# Setting the band gap of BaAgSeF (P4/nmm) through the choice of strain along [100] under uniaxial stress

The aim is the strain along [100] under uniaxial stress that brings the band gap of BaAgSeF (P4/nmm) to 1.225 eV, within 0.004 eV. Calculations with PBEsol in VASP answer this. The accessible settings are limited to 0, +1, +2 and +3 %.

At +3 %, the first run yields 1.198 eV. With the first run at an end of the range and its value too low, the remaining candidates all lie on one side. +2 % comes next and yields 1.226 eV. The result matches the target of 1.225 eV within tolerance, and no further runs are needed.